## Search for the strain along [100] under uniaxial stress that gives CoIr3Ru2 (Amm2) a target density of states near the Fermi level

At which strain along [100] under uniaxial stress does CoIr3Ru2 (Amm2) have a density of states near the Fermi level of 1.065 states/eV per atom? A deviation of up to 0.005 states/eV per atom is accepted. The search uses PBEsol calculations run in VASP. The set of accessible settings is limited to -2, -1, 0, +1 and +2 %.

A first run at 0 % gives 1.080 states/eV per atom. The result lies above the target. The direction of change is not yet known. A second run follows at -1 %. It gives 1.056 states/eV per atom. The search ends without a match. The target, 1.065 states/eV per atom, falls between the results for -1 % and 0 %. These two settings are adjacent. Neither lies within the tolerance. The best result is 1.056 states/eV per atom, obtained with -1 %. Interpolating linearly gives about -0.6 %.